Target minimum optical phonon frequency: a search among crystals of space group P3m1

Among 13 crystals of space group P3m1, we look for one whose minimum optical phonon frequency lies within 4.0 cm⁻¹ of 136.9 cm⁻¹. The calculations use VASP 6.6.1 at the PBE level, one candidate at a time. For reference, the table below lists the volume per atom of every candidate, taken from earlier calculations.

| candidate | volume per atom (Å³) |
|---|---|
| MgHg2Te2Se | 33.85 |
| SiGe5 | 23.18 |
| YGaN2 | 15.14 |
| HgSiBiN | 23.76 |
| CdSnSbN | 25.66 |
| SiPbC2 | 14.44 |
| CdAg2Sn | 21.56 |
| Zn4Te3Se | 28.05 |
| Al4SbAs2P | 24.38 |
| GaSbN2 | 17.02 |
| InAuTeSe | 31.72 |
| Si2Ge3Sn3 | 27.28 |
| AlIn5P6 | 25.43 |

In earlier results for crystals of space group P3m1, crystals whose volume per atom is larger mostly have a minimum optical phonon frequency that is lower. This trend steers the search. We begin with CdAg2Sn, which gives 29.2 cm⁻¹. Since the value is too low, SiPbC2 is tried next because of its smaller volume per atom of 14.44 Å³. Its result is 137.1 cm⁻¹. As this falls within the tolerance, the search ends with this crystal after two runs.